Task: among 10 crystals of two elements, locate one whose refractive index lies within 0.1 of 2.3. Each candidate gets its own AM05 calculation in VASP.

Earlier calculations supply the band gap of the candidates. They appear in the following table.

| candidate | band gap (eV) |
|---|---|
| SrO (rock salt) | 3.228 |
| MgTe (wurtzite) | 2.442 |
| CaO (rock salt) | 3.576 |
| BeO (zinc blende) | 6.705 |
| BAs (zinc blende) | 1.113 |
| CaCl2 (fluorite) | 4.837 |
| NaI (rock salt) | 3.649 |
| MgS (rock salt) | 2.776 |
| GeN2 (Pa-3) | 2.260 |
| BeO (P4_2/mnm) | 7.158 |

The choice follows a trend from earlier results: in crystals of two elements, the band gap and refractive index mostly move in opposite directions, so a larger band gap points to a lower refractive index.

We start with CaO and get 2.0. That is too low, so we move to a crystal with a smaller band gap: MgTe, at 2.442 eV. It gives 2.3. This crystal is the one the search looks for, so it stops here.